Among 13 films that contain sulfur, we are looking for one with an ionisation energy of 5.78 eV, within 0.07 eV. We compute the ionisation energy for one crystal after another, using PBE in GPAW. Earlier calculations give us the mean nearest-neighbour distance of every candidate, as listed here:

```
candidate,crystal structure,film,mean nearest-neighbour distance (Å)
BiSbTe2S(010),C2/m,4.2 Å,2.65
SnPbSeS(11-20),R3m,8.5 Å,2.72
NaBiS2(11-20),R-3m,8.1 Å,2.63
ZnPbSeS(10-10),P6_3mc,6.8 Å,2.51
ZnS(11-20),P6_3mc,9.6 Å,2.31
CdSbS2Cl(001),Pnma,12.8 Å,2.51
Hg2SeS(10-10),P6_3mc,7.5 Å,2.54
Zn3Te2S(100),I-4m2,6.3 Å,2.48
CdHgS2(11-20),R3m,8.4 Å,2.51
BiS2(001),C2/m,13.2 Å,2.42
ZrHfSO3(010),–,"10 Å, S at the surface",2.18
Zn2CdSe2S(010),Cm,8.1 Å,2.39
Ba2SO(11-20),P3m1,9.2 Å,2.61
```

We can use a trend from earlier results: among films that contain sulfur, when the mean nearest-neighbour distance goes up, the ionisation energy mostly goes down. So when the ionisation energy should be lower, we pick a candidate whose mean nearest-neighbour distance is larger.

First up is BiSbTe2S(010), with an ionisation energy of 5.08 eV. As the result falls short of the target, CdSbS2Cl(001), with a smaller mean nearest-neighbour distance of 2.51 Å, is calculated next and gives 5.45 eV. A straight line through the last two results puts the target at a mean nearest-neighbour distance of about 2.39 Å. Of the crystals left, Zn2CdSe2S(010) comes closest with 2.39 Å, and it gives 5.81 eV. That settles it: this is the crystal we were looking for, found after three runs.